Which of 12 crystals that contain aluminium has a minimum direct gap of 2.7 eV, within 0.1 eV? We calculate the minimum direct gap for one candidate at a time, with PBE in GPAW. Earlier work gives us the volume per atom for all candidates. The table collects them.

```
candidate  structure  volume per atom (Å³)
Al3In2Sb5        R3m                  32.3
NaLiAl2S4       P3m1                  22.1
SrZrAl2O6       Imm2                  10.7
Al5AgS8        F-43m                  18.9
AlP         wurtzite                  20.9
AlInCdTe4        I-4                  34.9
Al2S3           R-3c                  17.6
LaYAl2O6       Fm-3m                  10.7
Mg3Al2N4        C2/c                  11.1
Al2InAs3       I-4m2                  25.4
TaAlO4          Cmmm                  10.7
Al3SbAs2        Imm2                  25.6
```

Among crystals that contain aluminium, a larger volume per atom mostly goes with a smaller minimum direct gap, as earlier results show. This guides our next pick.

1. Candidate one is AlInCdTe4. The calculation gives 1.3 eV.
2. This is too low. So we pick a crystal with a smaller volume per atom: NaLiAl2S4, with 22.1 Å³. It gives 0.3 eV.
3. The result for NaLiAl2S4 moves away from the target. This goes against the rule of thumb. So the volume per atom is not all that counts. The search goes on. We need a higher value, so we move to a smaller volume per atom. SrZrAl2O6 has 10.7 Å³ and gives 3.5 eV.
4. A straight line through the two latest results points to a volume per atom near 13.5 Å³. The remaining candidate closest to this is Mg3Al2N4 (11.1 Å³). The calculation yields 2.7 eV.

So this crystal is the one we want. The search ends.